### Finding the biaxial strain in the (0001) plane at which Al5InSb6 (P31m) reaches a target mean nearest-neighbour distance

For Al5InSb6 (P31m), a mean nearest-neighbour distance of 2.727 Å is wanted, within 0.002 Å. The biaxial strain in the (0001) plane that gives it is found from PBE calculations in CP2K 2026.2. Only the settings -2, -1, 0, +1 and +2 % are available for runs.

First, +2 % is tried. It gives 2.733 Å. The present value is too high. The side to search is set by a known relation: stretching a crystal usually moves its atoms apart. Accordingly 0 % is used. It yields 2.712 Å. A straight line through the last two runs reaches the target at about +1.4 %. The nearest available setting is +1 %. It gives 2.723 Å. No setting meets the tolerance. The target of 2.727 Å lies between the results of +1 % and +2 %, which are neighbours among the available settings. Neither result is close enough. The nearest is obtained with +1 %, at 2.723 Å. A straight line between the two results reaches the target at about +1.4 %.

All runs described above are listed below in the order in which they were made.

\begin{tabular}{lr}
\hline
strain (\%) & mean nearest-neighbour distance (Å) \\
\hline
2 & 2.733 \\
0 & 2.712 \\
1 & 2.723 \\
\hline
\end{tabular}